## Selecting among crystals that contain nitrogen by density

We search 8 crystals that contain nitrogen for one with a density of 15.30 g/cm³. A deviation of up to 0.30 g/cm³ is accepted. Each candidate is calculated in turn with HSE06 in the unnamed plane-wave code.

The table below lists the mean atomic mass of each candidate. These values are already known.

```
candidate	structure	mean atomic mass (u)
Ta3Mo3C5N	P2	75
ZrCuN2	P3m1	46
ZrTiVN3	Imm2	39
Zr4CN2	I-4m2	58
HfN	rock salt	96
Mg3N2	P6_3/mmc	20
TaN	WC type	97
Hf3C2N	I4/mmm	96
```

Among crystals that contain nitrogen, a higher mean atomic mass mostly goes with a higher density. Earlier results show this. We use it to choose the next candidate.

The search begins with Ta3Mo3C5N, which gives 11.76 g/cm³.

The result is too low. The search moves to a higher mean atomic mass. The next candidate is TaN, at 97 u. It yields 15.17 g/cm³.

This value is close enough to 15.30 g/cm³. The search is complete after two runs.